Share of S replaced by Te as a control on the volume per atom of NbAg3S4 (P-43m)

At which share of S replaced by Te does the volume per atom of NbAg3S4 (P-43m) come to 29.596 Å³, within 0.200 Å³? We answer this with PBEsol calculations in Quantum ESPRESSO 7.5. Runs are available at 0, 25, 50 and 75 % and at no other setting.

The first run, at 25 %, gives 26.920 Å³. The result is too low. One point does not fix the direction, so we test 50 %, which yields 28.292 Å³. From the last two runs, a linear estimate puts the target at about 74 %. The run at 75 %, the nearest available setting, returns 29.566 Å³. The result lies within the tolerance, which ends the search after three runs.